# Screening crystals with the Heusler structure that contain lead for their Fermi velocity

We look among 13 crystals with the Heusler structure that contain lead for one with a Fermi velocity of 7.722 ×10⁵ m/s, within 0.300 ×10⁵ m/s. The Fermi velocity is calculated with PBEsol in VASP 6.6.1, one candidate after another. Earlier calculations provide the volume per atom of every candidate. These values are collected in the following table.

```
candidate  volume per atom (Å³)
LiPd2Pb                  16.262
Fe2RuPb                  14.454
NaLi2Pb                  20.936
LuPd2Pb                  18.943
Ni2AuPb                  14.969
TaNi2Pb                  14.895
LiRuPb2                  18.774
MnCo2Pb                  13.544
YCu2Pb                   18.436
Li2CdPb                  19.097
CdCu2Pb                  17.686
Li2InPb                  20.117
Ni2RuPb                  13.954
```

For crystals with the Heusler structure that contain lead, earlier results indicate that the Fermi velocity is mostly higher where the volume per atom is larger. The choice of candidates follows this trend.

The search opens with Ni2AuPb, which gives 5.689 ×10⁵ m/s. Since the value is too low, we choose LiPd2Pb, which has a larger volume per atom of 16.262 Å³. The calculation yields 7.895 ×10⁵ m/s. This crystal therefore meets the target of 7.722 ×10⁵ m/s within the tolerance, and the search ends after two runs.